## A target band gap among crystals that contain magnesium

Among 12 crystals that contain magnesium, we look for one with a band gap of 3.296 eV ± 0.200 eV. Candidates are calculated one by one with G0W0@PBEsol in VASP 6.6.1. Structures had been relaxed with LDA before these calculations.

Already known for every candidate is its mean atomic mass:

```
candidate  structure  mean atomic mass (u)
Mg2CdO3        P-3m1                    35
MgTiO3           R-3                    24
MgHf2ZnO6         R3                    54
MgZnGe2O6         R3                    33
MgZnSe2          R3m                    62
Mg2ZnCdO4       P3m1                    36
MgZnSeS         P3m1                    50
Mg2ZnO3        P-3m1                    27
MgZnSi2O6         R3                    24
MgSnO3           R-3                    38
MgHgS2           R3m                    72
MgZnSn2O6         R3                    42
```

In earlier results for crystals that contain magnesium, mean atomic masses and band gaps mostly move in opposite directions. A higher mean atomic mass thus suggests a smaller band gap.

1. Mg2CdO3 is calculated first and gives 3.916 eV.
2. The value exceeds the target, so the choice moves to a higher mean atomic mass. MgZnSn2O6 (42 u) gives 4.066 eV.
3. Here the rule of thumb fails: MgZnSn2O6 moved the result away from the target. Mean atomic mass is not the whole story. The search goes on. To lower the result, the next crystal has a higher mean atomic mass: MgZnSeS, 50 u, giving 3.228 eV.

This is the crystal sought, and the search stops here after three runs.